## Searching films with (101) faces for a target work function

The aim is to find, among 8 films with (101) faces, one with a work function of 3.7 eV, to within 0.1 eV. Candidates are calculated one after another with LDA, using SIESTA 5.4.2.

The table below collects the mean nearest-neighbour distance for every candidate, as found in earlier calculations.

```
candidate      crystal structure                    film  mean nearest-neighbour distance (Å)
CuO(101)                P4_2/mmc                  10.1 Å                               1.8588
PdSi(101)                 P4/nmm                  11.3 Å                               2.4230
BaRh2As2(101)             I4/mmm                   7.7 Å                               2.5641
ZnPd(101)                      –  9 Å, Zn at the surface                               2.5343
MgZnPd2(101)                   –  9 Å, Mg at the surface                               2.5576
ZnHgPd2(101)                   –  9 Å, Hg at the surface                               2.5620
PdPb2(101)                I4/mcm                  11.1 Å                               2.8264
AlNi(101)              CsCl type                  12.2 Å                               2.4203
```

Among films with (101) faces, a larger mean nearest-neighbour distance has mostly gone with a smaller work function in earlier results. The search uses this to pick candidates.

1. First calculated: CuO(101), giving 5.8 eV.
2. Too high, so a larger mean nearest-neighbour distance is wanted next. BaRh2As2(101), with 2.5641 Å, gives 3.7 eV.

Since this lies within the tolerance, the search ends with this crystal.